Calculations with PBE in GPAW 26.7.0 were used to determine the biaxial strain in the (001) plane at which Ta3Al5 (Pmmm) attains a volume per atom of 16.25 Å³, within 0.03 Å³. Only the settings -2, -1, 0, +1 and +2 % are accessible in the present set of runs.

A first calculation at 0 % results in 16.42 Å³.

At this stage the result was too high. It is known that stretching a crystal usually gives it more volume, so −1 % was chosen next, giving 16.23 Å³.

No further settings were tried, as this value falls within the tolerance. The search thus required two runs.